**Search over pressure for a chosen lattice parameter c of SiGe4C3 (Pmm2)**

Which pressure brings the lattice parameter c of SiGe4C3 (Pmm2) to 5.957 Å, give or take 0.004 Å? The answer comes from rev-vdW-DF2 calculations in VASP 6.6.1. Results are available for 0, 2, 4 and 8 GPa, and nowhere in between.

A first calculation at 0 GPa yields 5.998 Å.

It is known that pressure usually shortens the lattice parameters. With the current value too high, the next setting is 4 GPa, and it gives 5.955 Å.

That result is close enough to 5.957 Å, and the search stops after two runs.

Between the runs, an interpolation places exactly 5.957 Å at about 3.81 GPa.